Target: a volume per atom of 14.24 Å³ ± 0.10 Å³ for NaCNO (R3m). Setting varied: share of Na replaced by Li. Method: MACE-MPA-0+D3(BJ) in MACE. Runs are available only at 0, 33.3, 66.7 and 100 %.

We begin at 100 % and obtain 11.49 Å³. With the first run at an end of the range and its result too low, the remaining candidates lie on one side. 66.7 % is run next and gives 12.48 Å³. The last two results, joined by a straight line, point to about 8 %. We run the nearest available setting, 0 %, and obtain 14.25 Å³. This meets the target of 14.24 Å³ within the allowed deviation. No further runs are needed.